# Searching crystals that contain gallium for a target bulk modulus

We look for a crystal with a bulk modulus of 162.4 GPa, allowing 5.0 GPa, among 14 crystals that contain gallium. One candidate at a time is calculated with MACE-MPA-0+D3(BJ) in MACE 0.3.16. Values of the formation energy for all candidates, known from earlier calculations, are given here.

| candidate | structure | formation energy (eV/atom) |
|---|---|---|
| YAlGaN3 | P2_1 | -1.2639 |
| Lu2GaInO6 | R3 | -2.8939 |
| Ga3SbAsP | Cm | -0.2583 |
| Ga2In2Sb3As | Cm | -0.1068 |
| YSc3GaN5 | R3m | -1.6408 |
| Ga9In3Te2SeS9 | P31m | -0.5861 |
| GaIn4As5 | Imm2 | -0.1988 |
| AlGa2N3 | P3m1 | -0.9381 |
| Y2GaInSe6 | P-6m2 | -1.1160 |
| AlGa4As5 | I-4m2 | -0.3417 |
| LuGa3O6 | Cm | -2.5138 |
| Ga5SbAs2P2 | R3m | -0.2772 |
| AlGaInP3 | C222_1 | -0.3723 |
| GaAlSb2 | Pmn2_1 | -0.1017 |

For crystals that contain gallium, previous results suggest a simple guide: where the formation energy is higher, the bulk modulus is mostly lower. The candidates are picked with this in mind.

For Ga5SbAs2P2, the first candidate, the calculated bulk modulus is 72.3 GPa. The value is too low. A lower formation energy should help, so YSc3GaN5 (-1.6408 eV/atom) is next. Its result is 197.7 GPa. Joining the last two results by a straight line, the target falls at a formation energy of roughly -1.2569 eV/atom. Among those left, YAlGaN3 with -1.2639 eV/atom is nearest, and its result is 163.4 GPa. This is close enough to 162.4 GPa, so this crystal is the answer to the search.